Crystals of space group P4/mmm: looking for a chosen formation energy

The aim is to find, among 10 crystals of space group P4/mmm, one whose formation energy is −2.11 eV/atom to within 0.04 eV/atom. Each candidate is calculated in turn with PBE, using VASP.

Below is the mean nearest-neighbour distance of each candidate, as found in earlier calculations.

```
candidate,mean nearest-neighbour distance (Å)
WTeO2,2.12
Ca2VRhO6,2.05
Fe2Si5,2.36
Mg2CdPI2Cl,2.84
AgRh3,2.68
TiPtSi2,2.68
Sr2CuCBr,2.55
CuAgF2,2.36
LuYSn6,3.31
LiGa6Pd,2.63
```

Among crystals of space group P4/mmm, a larger mean nearest-neighbour distance has mostly gone with a higher formation energy in earlier results. We use that to guide the choice.

We start with CuAgF2, which gives a formation energy of −0.82 eV/atom.

The value lies above the target, and Ca2VRhO6, whose mean nearest-neighbour distance of 2.05 Å is smaller, is tried next. The result is −2.14 eV/atom.

This crystal meets the requirement, which finishes the search after two runs.